**Selecting among crystals that contain bismuth by formation energy**

The question is which of 14 crystals that contain bismuth has a formation energy of -2.488 eV/atom, within 0.100 eV/atom. The formation energy is calculated for one candidate at a time, with AM05 in SIESTA 5.4.2.

The mean atomic mass of all candidates is already available. It is listed below.

```
candidate	mean atomic mass (u)
SnBi2Te2S2 (I-4m2)	122.3
YBi (rock salt)	148.9
BaBiO3 (C2/m)	78.9
InAg9GeBi (P3m1)	113.9
NaLiBi2Te4 (I-4m2)	119.8
La4Bi3Sb (Pm-3m)	163.0
Sc2AlBiO6 (R-3)	42.2
Li2NbBiO6 (R3)	41.2
Bi3As (Cm)	175.5
NaBiSeS (R3m)	85.8
NaScBi2Sb2 (Pm)	121.6
NbPb2BiO6 (Amm2)	81.2
Sc2RuBiO6 (R3)	49.6
Ca2NbBiO6 (Amm2)	47.8
```

Among crystals that contain bismuth, a higher mean atomic mass mostly goes with a higher formation energy. Earlier results show this. We use it to choose the next candidate.

We start with InAg9GeBi. The calculation gives 0.041 eV/atom. The value is too high. We therefore choose a crystal with a lower mean atomic mass. That crystal is Sc2AlBiO6, with 42.2 u. It gives -2.700 eV/atom. A linear estimate from the last two results points to a mean atomic mass of about 47.7 u. The closest remaining candidate is Ca2NbBiO6, with 47.8 u. Its result is -2.418 eV/atom. The value meets the target of -2.488 eV/atom. The search ends with this crystal.